We want to find the biaxial strain in the (001) plane at which MoSi2 (I4/mmm) has a product of resistivity and mean free path of 41.527 ×10⁻¹⁶ Ω m², give or take 0.900 ×10⁻¹⁶ Ω m². To find it, we run PBEsol in GPAW 26.7.0. We can only run the calculation at a fixed set of settings, namely -2.4, -1.2, 0, +1.2 and +2.4 %.

Starting at 0 %, the result is 51.212 ×10⁻¹⁶ Ω m². That's too high, but one run doesn't tell us which way to go, so we try -1.2 % next. It gives 46.447 ×10⁻¹⁶ Ω m².

Using a straight line through the two latest runs, we'd expect the target at about -2.4 %. We run the nearest setting, -2.4 %, and get 41.564 ×10⁻¹⁶ Ω m². That is within the tolerance, so the search ends here, after three runs.